The question is which of 12 crystals of space group P-1 has a shear modulus of 43.9 GPa, within 3.0 GPa. The shear modulus is calculated for one candidate at a time with SevenNet-0 in SevenNet.

Earlier calculations give the volume per atom for every candidate, listed below.

```
candidate      volume per atom (Å³)
Ta4S5O5                        23.5
Si2GeSnO8                       9.5
Sr5P3O12                       13.0
SrCaMg2O8                      11.8
Mg4Zn2CoNiF16                  11.7
MgAs2H4O8                      12.6
LaMnCrIr2As12                  18.6
ZrTi2NbO8                      11.8
BaGe2O5                        13.2
Ta2NbMoO8                      12.4
Nb4S5O5                        22.9
YSc6GaN8                       11.8
```

Earlier results show that, for crystals of space group P-1, those with a larger volume per atom mostly have a lower shear modulus. The choice of candidates follows this.

The first candidate is Ta2NbMoO8, with a shear modulus of 62.4 GPa. Too high, so the next choice is BaGe2O5, whose volume per atom is larger at 13.2 Å³. The result is 43.4 GPa. That is within tolerance, so this crystal is the answer to the search.